I look among 9 films that contain germanium for one with an ionisation energy of 8.5 eV within 0.1 eV, calculating each candidate in turn with LDA in PySCF 2.15.1. The geometries used here had been relaxed with PBEsol in advance. Earlier calculations provide the band gap for each candidate, as follows.

\begin{tabular}{lrrr}
\hline
candidate & crystal structure & film & band gap (eV) \\
\hline
GeSnO4(010) & Cmmm & 6.6 Å & 1.2 \\
GeO2(0001) & P3\_221 & 5.7 Å & 1.8 \\
Ge2SeS(010) & Cm & 3.8 Å & 0.9 \\
Ge2Sb2Te5(010) & Cm & 6.0 Å & 0.5 \\
GeSn4Te2S3(010) & R3m & 6.2 Å & 0.5 \\
GePbSeS(100) & Pmn2\_1 & 8.1 Å & 0.8 \\
Ge2SnPb(100) & Pmn2\_1 & 4.4 Å & 0.3 \\
Ge2Sn3C(11-20) & P3m1 & 4.1 Å & 0.4 \\
Ge2SnS3(11-20) & P3m1 & 7.7 Å & 0.8 \\
\hline
\end{tabular}

Among films that contain germanium, those with a larger band gap have mostly shown a higher ionisation energy in earlier results. I relied on this when selecting candidates.

For Ge2Sn3C(11-20), the first candidate, I get 4.8 eV. The result is too low. I move to a larger band gap and try GeO2(0001) (1.8 eV), which gives 8.5 eV. This is the crystal I was looking for.